For LaGa2 (P6/mmm), we searched for the biaxial strain in the (11-20) plane yielding a volume per atom of 22.60 Å³ within 0.06 Å³, with each run calculated at the PBEsol level in VASP. Runs can be carried out only at -3.6, -2.4, -1.2 and 0 %, with no intermediate settings.

The first run, at 0 %, gives 23.05 Å³.

With the current value too high, the choice of the next setting follows from the fact that stretching a crystal usually gives it more volume. Accordingly, -1.2 % is calculated next and yields 22.63 Å³. The value is within the tolerance, which ends the search.